We want the basal-plane phonon-limited resistivity at 300 K of Ti2CS (P6_3/mmc) to come to 11.9 μΩ cm, within 0.1 μΩ cm, and ask which pressure achieves this. The answer comes from PBEsol calculations in the unnamed plane-wave code. Only the settings 0, 2.5, 5 and 10 GPa are open to calculation, and no values in between can be tried.

The first run, at 0 GPa, gives 13.9 μΩ cm. Starting at an end of the range gave a value that was too high. That leaves a single direction to search in, and the next choice is 5 GPa. It yields 12.7 μΩ cm. A straight line through the last two runs reaches the target at about 8.3 GPa. The nearest setting available is 10 GPa, which gives 11.9 μΩ cm. The search is finished, since this value is close enough to 11.9 μΩ cm. It took three runs.